### BaTe (rock salt): share of Ba replaced by Sr required for a given band gap

At which share of Ba replaced by Sr does the band gap of BaTe (rock salt) come to 1.440 eV, within 0.004 eV? This is determined by calculations with PBEsol in Quantum ESPRESSO 7.5. No settings other than 0, 25, 50, 75 and 100 % can be run.

The first run, at 0 %, gives 1.421 eV.

With 25 %, the next run gives 1.442 eV. This follows from the first run, which used the outermost setting and returned a value that was too low, so only one side of the range was left to search.

This meets the target: at 25 % the value is 1.442 eV, after two runs.